Finding a target mean nearest-neighbour distance among crystals of four elements

The target is a mean nearest-neighbour distance of 2.6570 Å, with a tolerance of 0.0200 Å. The candidates are 11 crystals of four elements. The mean nearest-neighbour distance comes from PBE+D3(BJ) calculations in GPAW 26.7.0, one crystal at a time. Known values of mean atomic mass for the candidates:

| candidate | mean atomic mass (u) |
|---|---|
| Bi2Sb4Te6Se3 (C2/m) | 127.2 |
| VSnSe3S (Pm) | 73.1 |
| TaV2MoS8 (P-6m2) | 52.9 |
| ScSbTe2S (R3m) | 90.8 |
| Cu2SnP2Cl2 (Fmm2) | 54.1 |
| ZrTi2SnS8 (Pm) | 46.8 |
| HfPt2SnS8 (C2/m) | 78.7 |
| NbW3Te6Se2 (Pm) | 130.7 |
| Ti2TeSe2S (P3m1) | 68.9 |
| ZrTiTe2Se2 (P2/m) | 92.0 |
| TiVSe3S (Pm) | 61.3 |

Earlier results for crystals of four elements show that a higher mean atomic mass mostly goes with a larger mean nearest-neighbour distance. This guides the choice of candidates.

Starting with HfPt2SnS8 gives 2.4326 Å. The value falls short. Moving to a higher mean atomic mass, the next candidate is Bi2Sb4Te6Se3 (127.2 u). It gives 2.9878 Å. A linear estimate from the last two results gives a mean atomic mass of about 98.3 u. The closest remaining candidate is ZrTiTe2Se2, at 92.0 u. The result is 2.6589 Å. The search ends with this crystal, after three runs. Its result is within the tolerance.